This search looked for the biaxial strain in the (11-20) plane that brought the density of states near the Fermi level of Mn4SiGe3 (R3) to 0.68 states/eV per atom, within 0.01 states/eV per atom, using PBE calculations in VASP. Runs were possible only at -1.5, 0, +1.5 and +3 %.

A first run was made at +1.5 %, giving 0.52 states/eV per atom. The value was below the target. With only one run the direction was unknown, so a second run followed at 0 %, giving 0.59 states/eV per atom. The straight line through the two latest points met the target at about -1.9 %. At -1.5 %, the nearest available setting, the result was 0.68 states/eV per atom. The target of 0.68 states/eV per atom was reached at -1.5 %, with 0.68 states/eV per atom, after three runs.